The question here is which biaxial strain in the (001) plane gives SrTi2PbO6 (P4/mmm) a volume per atom of 11.905 Å³, within 0.020 Å³. We calculate the volume per atom with PET-MAD-S 1.6, using UPET 0.3.1. Only the settings -0.75, 0, +0.75 and +1.5 % are open to us for calculations.

At 0 %, our first run yields 12.020 Å³.
So far the result is too high. We know that stretching a crystal usually gives it more volume. This points to -0.75 %, which yields 11.905 Å³.
Since the value is within the tolerance, the search ends.